Using VASP 6.6.1 with PBEsol, candidates among 12 crystals of space group R3 are calculated one by one until one has a formation energy of -2.3707 eV/atom, within 0.0900 eV/atom.

Each candidate already has a calculated volume per atom. These are:

| candidate | volume per atom (Å³) |
|---|---|
| MnBiO3 | 11.878 |
| LaAl2Ga5O12 | 10.146 |
| Ti2AlGaO6 | 9.844 |
| TiCo2BiO6 | 10.641 |
| Ca2VBO6 | 11.399 |
| Hf2CdCuO6 | 12.026 |
| Ti3MoGe4 | 15.584 |
| MnFeBiSbO6 | 11.758 |
| CsHgAs3O6 | 19.963 |
| TaCr3Si4 | 12.820 |
| V2RuBiO6 | 10.919 |
| Ga5InN6 | 11.984 |

For crystals of space group R3, earlier results link a larger volume per atom with a higher formation energy in most cases. Candidates are picked with this in mind. For Ti2AlGaO6, taken first, the formation energy is -2.6574 eV/atom. To bring the value up, V2RuBiO6 is chosen (volume per atom 10.919 Å³, larger). Result: -1.6103 eV/atom. On a linear estimate, the required volume per atom is about 10.138 Å³. The nearest remaining crystal, LaAl2Ga5O12 with 10.146 Å³, gives -2.3754 eV/atom. Close enough to -2.3707 eV/atom, so this crystal is the answer. Stopped after three runs.